The question is which of 12 crystals that contain oxygen has a band gap of 4.093 eV, within 0.200 eV. We calculate the band gap with LDA in Quantum ESPRESSO 7.5, one candidate at a time. The following table lists the mean atomic mass of each candidate, known before the search.

| candidate | mean atomic mass (u) |
|---|---|
| Ba2ZrTiO6 (Amm2) | 51 |
| BaCaHfTiO6 (I-4) | 50 |
| HfSiO4 (F-43m) | 45 |
| Ba2TaFeO6 (P4/mmm) | 61 |
| KYO2 (R-3m) | 40 |
| PbSO3 (P2_1/m) | 57 |
| Si2CO6 (C2) | 18 |
| AgIrO3 (Fd-3m) | 70 |
| Mg3Cd5O8 (Pm) | 48 |
| Na2O (antifluorite) | 21 |
| HfTiCO (P4/mmm) | 64 |
| ScGa2PO7 (Cm) | 30 |

We let earlier results guide the search. For crystals that contain oxygen, those with a higher mean atomic mass have mostly shown a smaller band gap.

A first run for Ba2TaFeO6 yields 0.000 eV.

Too low. We therefore moved to a lower mean atomic mass and took ScGa2PO7, with 30 u. It yields 4.073 eV.

The result lies close enough to 4.093 eV, which makes this crystal the one we wanted. The search ended after two runs.